The goal is a maximum zone-centre phonon frequency without LO shift of 231.66 cm⁻¹, within 0.40 cm⁻¹, for SnSe2 (CdI2 type). The setting to adjust is the strain along [1-100] under uniaxial stress, and each run uses rev-vdW-DF2 in CP2K 2026.2. You may choose from -2, -1, 0, +1 and +2 %, and no other settings are possible.

The search begins at +1 %, which gives 226.63 cm⁻¹.
The value is too low. One run alone does not tell the direction, so we try +2 % next and get 224.37 cm⁻¹.
The last two runs, joined by a straight line, point to about −1.2 %. At −1 %, the nearest setting available, the result is 230.89 cm⁻¹.
Since the last step did not go far enough, we continue to −2 % and get 233.00 cm⁻¹.
The search ends without a match. The settings −2 % and −1 % are next to each other among those available, and 231.66 cm⁻¹ falls between their results, but neither result is within the tolerance. The nearest is −1 % at 230.89 cm⁻¹, and a linear interpolation puts the target at roughly −1.4 %.